Problem: 8 crystals of space group Cm are candidates for a minimum direct gap of 0.69 eV, within 0.05 eV. We calculate them one by one with LDA (VWN) in FLEUR. All crystal structures had first been relaxed with PBEsol. The candidates, with their known mean atomic mass:

```
candidate   mean atomic mass (u)
Ge2TeS                     76.23
Sc2GaInO6                  37.04
CsGeI2Br                  107.85
Zn2SeS                     60.45
RbGeI2Br                   98.36
Al2GaIn3N6                 46.02
Sc2GaInS6                  46.68
MgZnO2                     30.42
```

For crystals of space group Cm, earlier results show that those with a higher mean atomic mass mostly have a smaller minimum direct gap, so the choice follows mean atomic mass.

First, Sc2GaInO6. Its minimum direct gap comes out as 3.45 eV. Since the value is too high, RbGeI2Br follows, its mean atomic mass being higher at 98.36 u. It yields 0.78 eV. A straight line through the last two results puts the target at a mean atomic mass of about 100.43 u. Of the crystals left, CsGeI2Br comes nearest (107.85 u), and it gives 0.71 eV. This crystal meets the tolerance and ends the search.